### Targeting a given electron affinity within films with (100) faces

To find a crystal with an electron affinity of 3.403 eV within 0.200 eV among 10 films with (100) faces, candidates are calculated one after another with MS2 in VASP. Structural relaxation preceded these calculations and used r2SCAN. The table below lists the band gap of every candidate, taken from earlier calculations.

```
candidate       crystal structure    film  band gap (eV)
SiO2(100)                P4_12_12   7.6 Å            6.1
Al2O3(100)                   C2/m  17.4 Å            4.8
Zn2CdSeS2(100)              I-4m2   9.9 Å            2.1
HfSnO4(100)                  Cmmm   6.8 Å            2.1
HfSi4C5(100)                  I-4  10.6 Å            0.2
CaSO4(100)                   Cmcm  10.5 Å            6.1
YSc4N5(100)                  I4/m  14.4 Å            0.6
BiPO4(100)                   Cmcm  10.5 Å            3.4
MgSb2O6(100)             P4_2/mnm   7.1 Å            2.2
ZrO2(100)                P4_2/mnm   9.7 Å            4.2
```

For films with (100) faces, earlier results link a larger band gap with a smaller electron affinity in most cases, which indicates where to look next.

1. The first candidate is HfSnO4(100), with an electron affinity of 5.764 eV.
2. A value that is too high calls for a larger band gap, so Al2O3(100), whose band gap is 4.8 eV, is calculated next, giving 2.116 eV.
3. Joining the last two points by a straight line gives about 3.8 eV as the band gap for the target. Among those left, BiPO4(100) at 3.4 eV is nearest, with a result of 4.067 eV.
4. The last two results, taken along a straight line, suggest a band gap of roughly 3.9 eV. Among the candidates left, ZrO2(100) with 4.2 eV is the closest match and gives 3.401 eV.

After four runs, ZrO2(100) gives 3.401 eV and meets the target.